# Finding the strain along [0001] under uniaxial stress that gives Al3SbAs2 (P3m1) a chosen band gap

The aim is to find the strain along [0001] under uniaxial stress at which Al3SbAs2 (P3m1) has a band gap of 0.74 eV, to within 0.01 eV. Each trial setting is calculated with PW91 using Quantum ESPRESSO. The crystal structures used here had been relaxed beforehand with PBEsol. Runs are available at -1.5, -0.75, 0, +0.75 and +1.5 % and at no other settings.

Starting at 0 %, we get a result of 0.68 eV. The result is lower than wanted. Which way to move is not yet known from one run, so the next calculation is at +0.75 %. It gives 0.63 eV. At -0.75 %, the available setting closest to the linear estimate of -0.90 % from the last two runs, the result is 0.71 eV. Drawing a straight line through the last two points puts the target near -1.31 %. We run the closest available setting, -1.5 %, and obtain 0.74 eV. The result is close enough to the target of 0.74 eV, and no further runs are needed.